Task: find which of 15 crystals of space group P3m1 that contain oxygen has a band gap of 3.4 eV, within 0.2 eV. The band gap is calculated for one candidate at a time, with r2SCAN in VASP 6.6.1. The crystal structures were relaxed beforehand with PBEsol.

The search starts from the known mean atomic mass of each crystal, listed here.

```
candidate  mean atomic mass (u)
ZnCd2HgO4                    69
Mg4GeSnO8                    30
LaLu3O6                      76
SiPbC2O8                     32
FeCoO2                       37
GaAgSO                       56
HfSi3O8                      33
ReWTeO9                      53
CaZnO2                       34
Ni2TeO                       65
LaAl3O6                      32
ZrSi3O8                      25
Si3SnO8                      28
TiSi3O8                      22
Zn3SnO4                      47
```

Guide for the choice: among crystals of space group P3m1 that contain oxygen, a higher mean atomic mass has mostly come with a smaller band gap in earlier results.

The first run is on ZrSi3O8. It gives 5.1 eV. Too high. We choose FeCoO2, with a higher mean atomic mass of 37 u. It gives 0.0 eV. Below target. Next candidate: Si3SnO8, whose mean atomic mass is lower at 28 u. Result: 3.8 eV. The last two results, on a straight line, point to a mean atomic mass of about 29 u. Mg4GeSnO8 (30 u) is nearest and gives 3.3 eV. This is the crystal in question, and the search is done.